It is to be determined at which biaxial strain in the (100) plane the volume per atom of InAg6Sn (P4/mmm) is 19.43 Å³, with a tolerance of 0.01 Å³. PBE calculations in SIESTA are used for this. The runs are limited to -1, 0, +1 and +2 %, and no other settings can be calculated.

A first run was made at 0 %, giving 19.52 Å³.

With the value so far being too high, the search is moved towards -1 %, because stretching a crystal usually gives it more volume. This run gives 19.43 Å³.

As the target is reached within the tolerance, the search is stopped. Two runs were made in all.